The question was which of 9 crystals that contain gold had a band gap of 1.0 eV, within 0.1 eV. The band gap was calculated for one candidate at a time with PBE+D3 in VASP. The crystal structures had been relaxed with PBE before these calculations.

Each candidate's mean atomic mass had been known before the search and is given here.

```
candidate           mean atomic mass (u)
AuAsO3 (C2/c)                      63.98
AgAuAs2O6 (C2/c)                   55.07
Zn2Ga2Au (Ccc2)                    93.44
AgAu3As4O12 (C2)                   59.52
MgAlAu2 (P6_3/mmc)                111.31
CuAu3Sn4 (P-3m1)                  141.16
RbAgAu6S4 (Cm)                    125.28
KNa2AuO2 (Pnnm)                    52.34
Ag3AuAs4O12 (C2)                   50.61
```

The choice of candidates followed earlier results for crystals that contain gold, in which a higher mean atomic mass mostly came with a smaller band gap.

1. CuAu3Sn4 was calculated first. Its band gap was 0.0 eV.
2. To raise the value, Zn2Ga2Au was calculated next, its mean atomic mass being 93.44 u and thus lower. The result was 0.0 eV.
3. The value lay below the target, so Ag3AuAs4O12, with a lower mean atomic mass (50.61 u), followed. It gave 1.1 eV.

The crystal therefore met the requirement, and the search stopped here.